### Searching among films with (10-11) faces for a crystal with a target ionisation energy

The ionisation energy is to be calculated with HSE06@PBE in GPAW 26.7.0, one crystal at a time, until one of 10 films with (10-11) faces is found with a value of 3.93 eV, within 0.20 eV. Lattice and atomic positions were taken from an earlier relaxation carried out with PBE. Before the search starts, the band gap of the candidates is already available from earlier calculations. The values are collected here.

| candidate | crystal structure | film | band gap (eV) |
|---|---|---|---|
| AlGaO3(10-11) | R-3 | 8.1 Å | 4.36 |
| Li2Nb2SeO5(10-11) | – | 9 Å, Se at the surface | 3.40 |
| ZnSnO3(10-11) | R-3 | 8.8 Å | 2.69 |
| LiNbO3(10-11) | R-3 | 8.7 Å | 5.52 |
| Li6TeO6(10-11) | R-3 | 10.0 Å | 4.39 |
| C(10-11) | P6_3/mmc | 8.7 Å, H-capped | 3.15 |
| Rb2O(10-11) | R-3m | 7.3 Å | 1.67 |
| Na2Nb2SO5(10-11) | – | 9 Å, S at the surface | 4.27 |
| NaNbO3(10-11) | – | 9 Å, O at the surface | 5.74 |
| Hf2P2S(10-11) | P-3m1 | 6.2 Å | 0.96 |

For films with (10-11) faces, earlier results suggest that the band gap and the ionisation energy mostly rise together. Candidates with a larger band gap are therefore expected to have a higher ionisation energy.

We start with AlGaO3(10-11). Its ionisation energy comes out as 8.62 eV.

Since the value is too high, the next crystal should have a smaller band gap. The choice is Hf2P2S(10-11), at 0.96 eV, and it yields 3.92 eV.

This value satisfies the tolerance, and the search among the crystals stops with this one.